Finding a crystal with the wanted maximum zone-centre phonon frequency without LO shift among crystals that contain cobalt

We search 13 crystals that contain cobalt for one with a maximum zone-centre phonon frequency without LO shift of 424.0 cm⁻¹, within 8.0 cm⁻¹, and calculate each candidate in turn with PBEsol in CP2K. The following table gives the bulk modulus of the candidates, taken from earlier calculations.

```
candidate	bulk modulus (GPa)
NbCoIrRu (Pmmm)	302.07
TaCo2Ir (P4/mmm)	298.04
Al2CoRu (P4/mmm)	198.36
Co2P (antifluorite)	251.03
LiCo2Sn (Heusler)	133.14
TiCoSi (half-Heusler)	173.73
KCoO2 (R-3m)	142.02
NbCo2Ru (P4/mmm)	279.08
TiCo2Ir (P4/mmm)	268.79
TaCoSn (half-Heusler)	172.94
CoSi (P2_13)	234.21
VCoSi (half-Heusler)	210.82
VCoSn (half-Heusler)	156.55
```

Earlier results for crystals that contain cobalt show that those with a higher bulk modulus mostly have a lower maximum zone-centre phonon frequency without LO shift. We use this to guide the choice.

Our first calculation, for NbCoIrRu, yields 215.1 cm⁻¹. Since the value is too low, we try TiCoSi, which has a lower bulk modulus (173.73 GPa). It gives 322.2 cm⁻¹. We need a higher result, so we take LiCo2Sn, with a lower bulk modulus of 133.14 GPa. The calculation gives 419.7 cm⁻¹. This is the crystal we look for, and no further candidates are needed.